# Reaching a set transverse strain in Li4Ag2BiSb (P4/nmm) by adjusting the strain along [100] under uniaxial stress

Which strain along [100] under uniaxial stress brings the transverse strain of Li4Ag2BiSb (P4/nmm) to -0.393 %, give or take 0.040 %? The answer comes from LDA calculations in SIESTA 5.4.2. The data set covers -1, -0.5, +0.5 and +1 % and no intermediate settings.

Starting at -1 % gives a value of 0.397 %.

It is known that a crystal that is stretched in one direction usually shrinks across it. With the current value too high, the next setting is +0.5 %, and it gives -0.207 %.

Drawing a straight line through the last two results puts the target near +0.96 %. The closest setting on offer, +1 %, gives -0.397 %.

This meets the target: at +1 % the value is -0.397 %, close enough to -0.393 %, after three runs in all.